Which of 13 crystals that contain lutetium has a bulk modulus of 147.31 GPa, within 5.00 GPa? Candidates are calculated one at a time with PET-OMat-S using UPET.

For reference, the table gives the mean nearest-neighbour distance of all candidates. The numbers are from earlier calculations.

| candidate | structure | mean nearest-neighbour distance (Å) |
|---|---|---|
| LiLu4GaS8 | F-43m | 2.47 |
| Lu2Pd2Si | P4/mbm | 2.74 |
| LuPdSb | half-Heusler | 2.82 |
| LuTlTe2 | R-3m | 3.16 |
| Lu2Se3 | Immm | 2.80 |
| LuMnIn2Ni4 | R-3m | 2.60 |
| Lu2Pd2Sn | P4/mbm | 2.85 |
| LaLuB4C4 | P4/m | 1.77 |
| LuYV2O8 | I-4 | 1.85 |
| LaLu3S4 | Pm-3m | 2.76 |
| Lu6AlGaC2 | P4/mmm | 2.56 |
| LuSbAs | C2 | 2.82 |
| DyLuIr6B4 | P6/mmm | 2.37 |

For crystals that contain lutetium, earlier data link mean nearest-neighbour distance and bulk modulus in opposite directions. A larger mean nearest-neighbour distance mostly comes with a lower bulk modulus. The search follows this link.

The first candidate is LaLuB4C4. Its bulk modulus comes out as 169.42 GPa.

The value exceeds the target. The search moves to a larger mean nearest-neighbour distance. LuYV2O8 has 1.85 Å and gives 144.22 GPa.

This crystal meets the target. No further candidates were checked.